We search for the strain along [0001] under uniaxial stress that brings the minimum direct gap of SiO2 (P6_222) to 6.31 eV. The tolerance is 0.01 eV. All runs use TPSS in Quantum ESPRESSO. Structure relaxation was done separately, with r2SCAN. Calculations can be done for 0, +1, +2 and +3 % and for no other setting.

The first run, at +3 %, gives 6.24 eV. The first run sat at the edge of the available settings. Its value came out too low. All remaining candidates lie on one side, and +2 % is next. It yields 6.31 eV. This is close enough to the target of 6.31 eV. The search is complete.